### Selecting a crystal from crystals that contain nitrogen by its elastic constant C12

To find which of 11 crystals that contain nitrogen reaches an elastic constant C12 of 208.1 GPa within 6.0 GPa, the candidates are calculated in turn with WC in SIESTA 5.4.2.

The following table gives the volume per atom of the candidates, as obtained in earlier calculations.

```
candidate  structure  volume per atom (Å³)
MgZrN2          R-3m                11.471
CuBiNF          P3m1                16.988
NbN        rock salt                10.638
BN         rock salt                 5.358
Ba3AgN      P6_3/mmc                31.783
MgGeN2          R-3m                 9.746
VN           WC type                 8.467
Sc3TiN4        Pm-3m                10.661
HfN          WC type                11.775
Sc2GaN3       I4/mmm                10.799
YIn2N3         P-3m1                13.338
```

Previous results for crystals that contain nitrogen point to a common trend, in which candidates with a larger volume per atom mostly have a lower elastic constant C12. This trend is used to pick the next candidate.

The search begins with CuBiNF, which gives 50.2 GPa.

The result is below the target. The search therefore moves to a crystal with a smaller volume per atom, BN (5.358 Å³), which gives 292.7 GPa.

By a straight line through the two latest results, the target lies near a volume per atom of 9.415 Å³. So next is MgGeN2, at 9.746 Å³: 100.2 GPa.

From the last two points, a straight line predicts a volume per atom of roughly 7.286 Å³. The nearest remaining crystal is VN, with 8.467 Å³. It yields 207.2 GPa.

This value matches 208.1 GPa within the tolerance, so this crystal is the one that was looked for.